The volume per atom of Sc4InN5 (R-3m) is to reach 11.933 Å³ within 0.030 Å³. The biaxial strain in the (0001) plane needed is found by calculations with MACE-MPA-0 in MACE 0.3.16. Only the settings -1.6, -0.8, 0, +0.8 and +1.6 % are available for runs.

Run 1 at -1.6 %: 11.522 Å³.

As stretching a crystal usually gives it more volume, a value that is too low points to 0 %. That run gives 11.807 Å³.

A straight line through the last two runs reaches the target at about +0.71 %. The nearest available setting, +0.8 %, gives 11.949 Å³.

That matches 11.933 Å³ within tolerance, and the search stops here, after three runs.